Runs with PBE in VASP are used to find the strain along [0001] under uniaxial stress at which Al4SbP3 (R3m) reaches a mean nearest-neighbour distance of 2.414 Å. A deviation of up to 0.002 Å is accepted. Calculations are available only at -2, -1, 0, +1 and +2 %.

At +1 %, the first run gives 2.425 Å.

A result that is too high calls for a change of setting. The change is chosen because stretching a crystal usually moves its atoms apart. 0 % is taken next. It yields 2.415 Å.

The target of 2.414 Å is reached within the tolerance. The search ends after two runs.